Let's find the biaxial strain in the (100) plane at which the mean nearest-neighbour distance of Si10GeSn5 (P2) hits 2.4661 Å, within 0.0010 Å. We use SIESTA with LDA for each run. Keep in mind that runs are possible only at -1, 0, +1 and +2 %, and at no other setting.

The first run is at 0 %, and it gives 2.4483 Å. The value so far is too low. We know that stretching a crystal usually moves its atoms apart, so the next setting should be on the side this points to. That is +2 %, and it gives 2.4666 Å. This result is close enough to the target of 2.4661 Å, which ends the search. For the record, an interpolation between runs puts exactly 2.4661 Å at roughly +1.95 %.